This search goes through 11 crystals of space group I-4 to find a band gap of 1.563 eV within 0.200 eV. The calculations use GLLB-SC in GPAW 26.7.0, one candidate at a time. The geometries used here come from an earlier relaxation with PBE.

The mean atomic mass of each candidate is already known and is listed below.

```
candidate   mean atomic mass (u)
InCuGeS4                   54.18
Zn4TeSe2S                  72.39
ZnIn2Se4                   87.27
BeSO4                      17.51
Mg2ZnHgTe4                103.12
Ti5SiN8                    27.11
AlAsO4                     27.65
Ga2HgTe4                  121.49
ZnIn2Te4                  115.06
Ga2CdSe4                   81.11
InPS4                      45.67
```

Earlier results are available for crystals of space group I-4. They show that the band gap mostly falls as the mean atomic mass rises, so a higher mean atomic mass points to a smaller band gap. This guides the selection.

1. The search starts with Zn4TeSe2S, which gives 2.080 eV.
2. Too high a result calls for a higher mean atomic mass. The candidate Ga2CdSe4, at 81.11 u, gives 2.375 eV.
3. Contrary to the expected trend, Ga2CdSe4 lies further from the target. The mean atomic mass alone does not decide the outcome. Since the value is too high, ZnIn2Se4 is taken next for its higher mean atomic mass of 87.27 u. The result is 1.904 eV.
4. This result is too high, so the next candidate should have a higher mean atomic mass. It is ZnIn2Te4, with a mean atomic mass of 115.06 u, and gives 1.503 eV.

This crystal meets the target within the tolerance. The search is complete.